The objective was a volume per atom of 15.54 Å³ (tolerance 0.01 Å³) for HfTiSi2 (Pmn2_1), adjusted through the strain along [100] under uniaxial stress. Runs were done in VASP with PBEsol. Runs were possible only at -1, 0, +1 and +2 %.

The first run, at 0 %, gave 15.61 Å³. Because stretching a crystal usually gives it more volume, and because the value so far was too high, the search continued with −1 %. This run gave 15.54 Å³. This satisfied the target value, 15.54 Å³, within the tolerance. The search was stopped after two runs.